Which of the films that contain silicon has the wanted ionisation energy

We look among 12 films that contain silicon for one with an ionisation energy of 4.27 eV, within 0.20 eV. The ionisation energy is calculated with PBE in VASP, one candidate after another.

As a starting point, earlier calculations supply the band gap of each candidate, summarised below.

| candidate | crystal structure | film | band gap (eV) |
|---|---|---|---|
| TiSiC2(11-20) | P6_3mc | 6.4 Å | 0.71 |
| SiGeSn2(110) | C2/m | 18.3 Å, H-capped | 0.29 |
| Si5Ge(010) | Imm2 | 11.7 Å, H-capped | 0.98 |
| SiO2(100) | P4_2/mnm | 4.2 Å | 4.61 |
| LiSi2N3(110) | Cmc2_1 | 4.6 Å | 3.21 |
| SiGeO4(110) | I4_1md | 4.4 Å | 3.06 |
| Si2Ge(100) | C2/m | 11.8 Å, H-capped | 1.01 |
| Si2SnO6(001) | C2/c | 10.2 Å | 1.40 |
| Si3Ge2Sn(11-20) | P3m1 | 4.1 Å, H-capped | 2.02 |
| Si2GeSnC2(11-20) | P3m1 | 7.1 Å | 0.15 |
| HfSiO4(001) | I4_1/a | 10.5 Å | 4.55 |
| SiS2(110) | I-42d | 11.4 Å | 2.47 |

Earlier results for films that contain silicon show that those with a larger band gap mostly have a higher ionisation energy. We use this to guide the choice among the candidates.

The search opens with SiO2(100), which gives 8.89 eV.

Since the value is too high, we choose SiGeSn2(110), which has a smaller band gap of 0.29 eV. The calculation yields 4.54 eV.

This is too high, so the next candidate should have a smaller band gap. We take Si2GeSnC2(11-20), with a band gap of 0.15 eV, and obtain 4.35 eV.

With this value inside the tolerance, the search is complete after three runs, and this crystal is the one sought.